For AlN (zinc blende), the mean nearest-neighbour distance should reach 1.8619 Å, give or take 0.0020 Å. The setting varied is the thickness of a film with (110) faces, and each run uses r2SCAN in VASP 6.6.1. Runs are available only at the following settings: 6.2, 9.3, 12.4 and 15.5 Å.

A first run at 6.2 Å yields 1.8170 Å. A first run at the edge of the range gave too low a value. There is nothing further out to try, so the search moves inward to 9.3 Å, which yields 1.8403 Å. That moved in the right direction, though not far enough. The next run, at 12.4 Å, gives 1.8532 Å. The last step went the right way but not far enough, so the next run goes further, to 15.5 Å. It gives 1.8607 Å. This is close enough to 1.8619 Å, so no further runs are needed.